At which biaxial strain in the (11-20) plane does the mean nearest-neighbour distance of Y2ZnO4 (R3m) reach 2.1210 Å, within 0.0020 Å? Calculations with PBE in VASP 6.6.1 answer this. The calculations can be done at -4.5, -3, -1.5 and 0 % only.

At -4.5 %, the first run yields 2.0881 Å. The current result is too low. Because stretching a crystal usually moves its atoms apart, the search turned to -3 %, which gave 2.0960 Å. The last step went the right way but not far enough. So the next run is at -1.5 %, further on. It gives 2.1062 Å. Drawing a straight line through the last two results gives about +0.7 %. The run at 0 %, the nearest setting, yields 2.1197 Å. This matches the target within the tolerance, so the search ends after four runs.

Each run is listed in the table below, in sequence.

\begin{tabular}{lr}
\hline
strain (\%) & mean nearest-neighbour distance (Å) \\
\hline
-4.5 & 2.0881 \\
-3 & 2.0960 \\
-1.5 & 2.1062 \\
0 & 2.1197 \\
\hline
\end{tabular}